# LaYAl2O6 (R32): finding the right strain along [11-20] under uniaxial stress for a target maximum zone-centre phonon frequency without LO shift

At which strain along [11-20] under uniaxial stress does the maximum zone-centre phonon frequency without LO shift of LaYAl2O6 (R32) come to 742.4 cm⁻¹, give or take 0.9 cm⁻¹? We answer this with PBEsol runs in the unnamed code. The available settings are limited to 0, +1.2, +2.4 and +3.6 %, and the answer must be sought among these.

We started at 0 % and got 751.7 cm⁻¹. Since the first run already used an extreme setting and its value was too high, the search can only move one way. +2.4 % is next and gives 737.7 cm⁻¹. Drawing a straight line through the last two points puts the target near +1.6 %. So next is +1.2 %: 743.0 cm⁻¹. Close enough to 742.4 cm⁻¹, so we're done.